The question is what pressure brings the lattice parameter a of Ge5Te3Se2 (R-3m) to 4.0821 Å, give or take 0.0020 Å. It is settled by PBEsol calculations in Quantum ESPRESSO. Calculations are limited to 0, 0.5, 1, 1.5 and 2 GPa.

The first run, at 1.5 GPa, gives 4.0499 Å. So far the result is too low. It is known that pressure usually shortens the lattice parameters. The search therefore moves to 1 GPa, which gives 4.0600 Å. A straight line through the two latest points meets the target at roughly −0.09 GPa. Next is 0 GPa, the nearest available, giving 4.0814 Å. This lies close enough to the target of 4.0821 Å, and the search stops after three runs.

Summary of every run, earliest first.

```
pressure (GPa)   a (Å)
1.5             4.0499
1               4.0600
0               4.0814
```